This search covers 11 crystals of four elements. The target is a net spin moment per atom of 0.982 μB, within 0.040 μB, calculated with WC in SIESTA 5.4.2 for one candidate at a time. Structural relaxation had been carried out earlier with PBEsol, not with the method of these calculations. From earlier calculations, the candidates have the following values of density of states near the Fermi level.

```
candidate           DOS within 0.2 eV of the Fermi level (states/eV per atom)
BaMnSbF (P4/nmm)                                                         0.57
CdCu2SnO4 (P-3m1)                                                        0.56
MnFeCo4Ni2 (P3m1)                                                        1.12
Ba2CaOsO6 (Fm-3m)                                                        0.54
ZnCoPb2S4 (P4/mmm)                                                       0.58
Ba2TiFeO6 (P4/mmm)                                                       0.16
Ba2CuWO6 (Fm-3m)                                                         0.39
Mn2Fe2Ni3Pt (Amm2)                                                       0.90
Co2Ni2PdPt3 (P4mm)                                                       1.26
Sr2RuS2O2 (I4/mmm)                                                       0.51
VMnSbAs (P3m1)                                                           0.70
```

Within crystals of four elements, earlier data show that crystals with a higher density of states near the Fermi level mostly also have a larger net spin moment per atom. This is used to direct the search.

First, Ba2CaOsO6 is calculated, giving 0.154 μB.

As the value is below the target, MnFeCo4Ni2 is tried next, having a higher density of states near the Fermi level (1.12 states/eV per atom). It yields 1.075 μB.

The value lies above the target. The next candidate has a lower density of states near the Fermi level: Mn2Fe2Ni3Pt, at 0.90 states/eV per atom, which gives 1.774 μB.

With Mn2Fe2Ni3Pt, the value moved the wrong way, despite the guide. The density of states near the Fermi level does not account for everything, and further candidates are calculated. As the value is above the target, CdCu2SnO4 is tried next, having a lower density of states near the Fermi level (0.56 states/eV per atom). It yields 0.000 μB.

From a straight line through the last two points, a density of states near the Fermi level of about 0.75 states/eV per atom is expected to meet the target. VMnSbAs comes closest at 0.70 states/eV per atom and gives 0.954 μB.

This matches the target of 0.982 μB within the tolerance, so the search is complete.